Task: among 11 films with (11-20) faces, find one with an ionisation energy of 6.0 eV, within 0.1 eV. Each candidate is calculated in turn with PBE in GPAW 26.7.0.

The band gap of every candidate is known from earlier calculations. Here they are.

| candidate | crystal structure | film | band gap (eV) |
|---|---|---|---|
| CsMgCl3(11-20) | P6_3/mmc | 7.5 Å | 4.75 |
| AlBN2(11-20) | R3m | 8.6 Å | 2.47 |
| Si(11-20) | R-3 | 11.8 Å, H-capped | 0.63 |
| CsRbF2(11-20) | R-3m | 6.3 Å | 3.88 |
| CdHg2S3(11-20) | P3m1 | 8.5 Å | 1.02 |
| In6BiSb3P2(11-20) | – | 7 Å, P at the surface | 0.42 |
| CdHgS2(11-20) | P3m1 | 4.2 Å | 1.87 |
| MgZnCdO3(11-20) | P3m1 | 6.7 Å | 1.31 |
| ZnSe(11-20) | wurtzite | 10.1 Å | 1.92 |
| YInN2(11-20) | R-3m | 3.4 Å | 0.40 |
| PbSbAsO6(11-20) | P312 | 10.4 Å | 2.46 |

We choose by band gap. For films with (11-20) faces, a larger band gap has mostly gone with a higher ionisation energy. The first candidate is MgZnCdO3(11-20). Its ionisation energy comes out as 5.6 eV. Too low. Next is CdHgS2(11-20), whose band gap is larger (1.87 eV). The result is 5.9 eV. This is the crystal we were looking for.